# A crystal with a chosen substitution energy among tin-doped crystals

Which of 10 tin-doped crystals has a substitution energy of 1.4 eV, within 0.1 eV? Runs with PBE+D3(BJ) in the unnamed code test one candidate at a time. Earlier calculations give the distance to the site's neighbours of each candidate. The table lists them.

<table>
<tr><th>candidate</th><th>crystal structure</th><th>defect</th><th>mean distance to neighbours (Å)</th></tr>
<tr><td>Bi8TeSe3</td><td>P3m1</td><td>Sn-doped, cell of 48 atoms</td><td>3.2014</td></tr>
<tr><td>WTeSe</td><td>P6_3mc</td><td>Sn-doped, −1.5% biaxial strain in the (0001) plane, cell of 24 atoms</td><td>2.8135</td></tr>
<tr><td>SiS2</td><td>Ibam</td><td>Sn-doped, cell of 48 atoms</td><td>2.4003</td></tr>
<tr><td>Ga3InSe3S</td><td>P3m1</td><td>Sn-doped, cell of 32 atoms</td><td>2.6924</td></tr>
<tr><td>GaIn3S4</td><td>P3m1</td><td>Sn-doped, cell of 32 atoms</td><td>2.6294</td></tr>
<tr><td>PdBi2</td><td>I4/mmm</td><td>Sn-doped, −1.2% biaxial strain in the (001) plane, cell of 27 atoms</td><td>3.3188</td></tr>
<tr><td>InSe</td><td>R3m</td><td>Sn-doped, cell of 28 atoms</td><td>2.7885</td></tr>
<tr><td>GaIn2Se3</td><td>P1</td><td>Sn-doped, cell of 36 atoms</td><td>2.7480</td></tr>
<tr><td>NbW3Te8</td><td>Pm</td><td>Sn-doped, cell of 48 atoms</td><td>2.9679</td></tr>
<tr><td>BiSbTe2Se</td><td>P1</td><td>Sn-doped, cell of 30 atoms</td><td>2.9921</td></tr>
</table>

The choice uses a trend seen before in tin-doped crystals. Crystals of this kind with a larger distance to the site's neighbours mostly have a lower substitution energy. Run 1 is for Sn-doped GaIn2Se3. It gives 1.2 eV. The result is too low. Next is a crystal with a smaller distance to the site's neighbours: Sn-doped Ga3InSe3S, with 2.6924 Å. It gives 1.0 eV. The result of Sn-doped Ga3InSe3S contradicts the rule of thumb. It lies further from the target. The distance to the site's neighbours is not the only factor. The search goes on. We are below the target and go to a smaller distance to the site's neighbours: the calculation for Sn-doped GaIn3S4, with a distance to the site's neighbours of 2.6294 Å, yields 1.2 eV. Too low. So the next candidate has a smaller distance to the site's neighbours. This is Sn-doped SiS2, at 2.4003 Å. Result: 1.4 eV. This crystal meets the target. The search is complete.